**Finding the right work function among films that contain zinc**

Among 12 films that contain zinc, is there one whose work function comes to 4.57 eV, within 0.05 eV? The work function of each candidate is worked out in turn, using PBE in VASP.

The mean nearest-neighbour distance of every candidate is known from earlier calculations and is listed here.

```
candidate       crystal structure                    film  mean nearest-neighbour distance (Å)
NbZn3(111)             Cu3Au type                   6.8 Å                                 2.72
ZnPd2Pt2(100)                   –  8 Å, Zn at the surface                                 2.64
LiZn3(0001)              P6_3/mmc                   6.6 Å                                 2.74
ZnHgPd2(101)                    –  9 Å, Hg at the surface                                 2.65
ZnAl3(111)             Cu3Au type                   9.3 Å                                 2.81
ZnNiSn2(10-10)              P-3m1                   7.3 Å                                 2.56
Mg3Zn2O5(100)                C2/m                  17.5 Å                                 2.06
ZnCuS4(001)                P2_1/c                  11.9 Å                                 2.19
ZnSiSb2(11-20)               P3m1                   6.5 Å                                 2.57
ZnAuGe2(100)               Pmn2_1                   8.0 Å                                 2.58
Mg4ZnPd(100)                 C2/m                   5.1 Å                                 2.79
ZnCu4(110)                   I4/m                  12.3 Å                                 2.53
```

Looking at earlier results for films that contain zinc, a larger mean nearest-neighbour distance generally comes with a smaller work function. This trend, limited to films that contain zinc, shapes the search.

First up is ZnPd2Pt2(100): its work function comes out at 4.68 eV. Too high, so we turn to a larger mean nearest-neighbour distance, choosing NbZn3(111) (2.72 Å), which gives 4.09 eV. A straight line through the last two points suggests a mean nearest-neighbour distance near 2.65 Å. Of those left, ZnHgPd2(101) (2.65 Å) comes closest, and yields 4.56 eV. This is the crystal being sought, so the search ends here.